# The maximum zone-centre phonon frequency without LO shift of crystals of space group I4/mmm and the search for a target value

This search looked for a crystal among 11 crystals of space group I4/mmm with a maximum zone-centre phonon frequency without LO shift of 362 cm⁻¹, within 8 cm⁻¹. The maximum zone-centre phonon frequency without LO shift was computed one candidate at a time, with PBE in CP2K.

For each candidate, the volume per atom was known from earlier calculations. The values were as follows.

| candidate | volume per atom (Å³) |
|---|---|
| CeRu2Si2 | 17.4 |
| CoNi2Ge6 | 15.9 |
| Bi4As | 30.2 |
| MoSi2 | 13.6 |
| YCu2PS2 | 20.9 |
| ZrSi3 | 16.0 |
| HfPd2 | 17.1 |
| WAs2 | 19.1 |
| Ca4Sb2O | 26.2 |
| Al3Mo | 15.2 |
| W2Mo | 16.0 |

The choice was guided by earlier results for crystals of space group I4/mmm, in which a larger volume per atom was mostly found together with a lower maximum zone-centre phonon frequency without LO shift.

The search began with W2Mo. Its maximum zone-centre phonon frequency without LO shift came out as 243 cm⁻¹.

The value was too low. The next candidate therefore had a smaller volume per atom: MoSi2, with 13.6 Å³, which gave 422 cm⁻¹.

A linear estimate based on the last two results gave a volume per atom of about 14.4 Å³. The closest remaining candidate, Al3Mo at 15.2 Å³, gave 366 cm⁻¹.

This matched the target of 362 cm⁻¹, and the search was stopped.